Nb (bcc), density of states near the Fermi level. Want 1.32 states/eV per atom, within 0.01 states/eV per atom. Will scan pressure. RPBE calculations in PySCF. Note on geometry. Relaxed earlier with PBEsol, a different method. The available settings are 0, 5, 10, 15 and 20 GPa. Nothing in between can be run.

First run at 0 GPa: 1.47 states/eV per atom. The first run used the setting at one end of the range. Its value was too high. Only settings on one side are left, so 10 GPa is next. It gives 1.39 states/eV per atom. A line through the last two points hits the target near 18.7 GPa. Closest option is 20 GPa. Got 1.32 states/eV per atom. This meets the target of 1.32 states/eV per atom. Done after three runs.